The question is which biaxial strain in the (0001) plane brings the band gap of Ti2ZnGeO6 (R3) to 1.054 eV within 0.030 eV. I calculate this with PBEsol in VASP 6.6.1. The calculations start from structures previously relaxed with r2SCAN. I could only run the calculations at -3, -2, -1 and 0 %.

The run at 0 % comes first and gives 1.407 eV.
At the extreme setting used first, the computed value is too high. The remaining settings lie on a single side, and -1 % is taken next. It gives 1.257 eV.
Drawing a straight line through the last two results, I expect the target at about -2.4 %. At -2 %, the nearest setting, I get 1.101 eV.
The last step helped but not enough, so I go on to -3 %, which gives 0.973 eV.
The closest result I obtained is 1.101 eV, for -2 %. It is not within the tolerance of the target. The neighbouring settings -3 % and -2 % bracket 1.054 eV, and a straight line between their results crosses it at about -2.4 %.